Using PBEsol in Quantum ESPRESSO, we looked for the share of Sr replaced by Ca at which the Poisson's ratio of SrSe (rock salt) equals 0.2273 to within 0.0004. Only the settings 0, 25, 75 and 100 % are available for runs, so the search is limited to these.

At 25 %, the first calculation yields 0.2347. Because the result is too high and the trend is not yet known, a second calculation follows at 75 %, with 0.2307. Since the last run approached the target without reaching it, we move on to 100 % and obtain 0.2271. The result is within the tolerance, which completes the search after three runs. Between the runs, the value of 0.2273 would be hit exactly at around 98.6 %.